This example searches 8 crystals with the wurtzite structure for a minimum direct gap of 1.069 eV, within 0.090 eV. Using FLEUR with LDA, we calculate the candidates one by one. These calculations start from structures that had been relaxed with PBEsol, not with the method used for the values themselves.

The following table lists the candidates together with their mean atomic mass, which is already known.

| candidate | mean atomic mass (u) |
|---|---|
| AlP | 28.98 |
| CdTe | 120.00 |
| GaP | 50.35 |
| ZnSe | 72.18 |
| InP | 72.90 |
| BP | 20.89 |
| AlSb | 74.37 |
| SiC | 20.05 |

Since earlier results for crystals with the wurtzite structure show that a higher mean atomic mass mostly goes with a smaller minimum direct gap, we can use the mean atomic mass to guide the choice.

The first candidate is GaP, with a minimum direct gap of 1.216 eV. This is too high, so a crystal with a higher mean atomic mass comes next: ZnSe, with 72.18 u. It gives 1.129 eV. This matches the target within the tolerance, so this crystal is the one we were looking for.